The question is at which thickness of a film with (110) faces the mean nearest-neighbour distance of IrMo (Pmma) reaches 2.616 Å, within 0.004 Å. This can be answered with calculations using PBE in VASP. Only the following settings can be run: 4.7, 5.9, 7.1 and 8.2 Å.

At 7.1 Å the result is 2.594 Å. That is too low, and from one run alone it is not clear which way to go, so a second run is made at 5.9 Å. It gives 2.571 Å. The result got further from the target, so I switched direction and tried 8.2 Å, which gives 2.613 Å. That counts as a match for the target, and the search is finished after three runs.